The question is which pressure brings the lattice parameter a of Sc2AlGaO6 (Cm) to 12.0860 Å, within 0.0100 Å. It is answered with PBE in VASP. Values are available at 0, 2.5, 5 and 7.5 GPa. Other settings have no entries.

The search begins at 0 GPa, with a result of 12.2555 Å. The last value was too high. It is known that pressure usually shortens the lattice parameters. The next run therefore uses 2.5 GPa, and the result is 12.1671 Å. A linear estimate places the target at about 4.8 GPa. So the next run is at 5 GPa, which gives 12.0822 Å. This is close enough to 12.0860 Å. The search is complete.